At which biaxial strain in the (001) plane does the minimum direct gap of GaIn3AsP3 (Pmm2) come to 0.448 eV, within 0.002 eV? Calculations with PBE+D3(BJ) in CP2K answer the question. The calculations start from structures already relaxed with PBEsol. Runs exist only at the following settings: -2.4, -1.2, 0, +1.2 and +2.4 %.

At 0 %, the first calculation yields 0.437 eV.

Since the value is too low and one run gives no direction, the next run goes to −1.2 %. It returns 0.447 eV. That matches the target of 0.448 eV within the tolerance, and the search ends after two runs.